Selection by density of states near the Fermi level among films with (110) faces that contain carbon

Which of 16 films with (110) faces that contain carbon has a density of states near the Fermi level of 0.54 states/eV per atom, within 0.02 states/eV per atom? The density of states near the Fermi level is calculated with PBE in VASP, one candidate at a time.

Earlier calculations give the following values of mean nearest-neighbour distance for the candidates:

```
candidate      crystal structure                     film  mean nearest-neighbour distance (Å)
HfTiCN(110)               P4/mmm                    4.5 Å                                2.141
Ta2NbC3(110)                   –  10 Å, Nb at the surface                                2.168
TaC(110)               rock salt                    6.3 Å                                2.129
Pd2BC2(110)               I4/mmm                    6.1 Å                                1.704
V2CN(110)                 P4/mmm                    4.1 Å                                1.989
TiNb2CN2(110)               I4mm                    8.8 Å                                2.119
HfNbC2(110)               P4/mmm                    4.6 Å                                2.197
VCrBC(110)                     –   8 Å, Cr at the surface                                2.013
Ta2VC3(110)                    –   10 Å, V at the surface                                2.117
CaAl2C2(110)                P2/m                   10.0 Å                                2.034
TiTaC2(110)               P4/mmm                    6.6 Å                                2.150
ZrHfC2(110)               P4/mmm                    7.0 Å                                2.281
HfTaNbC3(110)               I4mm                    9.1 Å                                2.170
NbC(110)             zinc blende                    5.1 Å                                2.037
LaC2(110)                 I4/mmm                    5.6 Å                                1.746
TiC(110)               rock salt                   12.3 Å                                2.114
```

Earlier results for films with (110) faces that contain carbon show that a larger mean nearest-neighbour distance mostly goes with a lower density of states near the Fermi level. This guides the choice among the candidates.

Starting with V2CN(110) gives 1.03 states/eV per atom. Too high. Next is ZrHfC2(110), whose mean nearest-neighbour distance is larger at 2.281 Å, giving 0.20 states/eV per atom. A linear estimate from the last two results places the target near a mean nearest-neighbour distance of 2.161 Å. The closest remaining candidate is Ta2NbC3(110), at 2.168 Å, giving 0.37 states/eV per atom. A straight line through the last two points calls for a mean nearest-neighbour distance of about 2.055 Å. NbC(110), whose mean nearest-neighbour distance is 2.037 Å, comes nearest and gives 0.54 states/eV per atom. The result is within the tolerance, and this crystal is the one sought.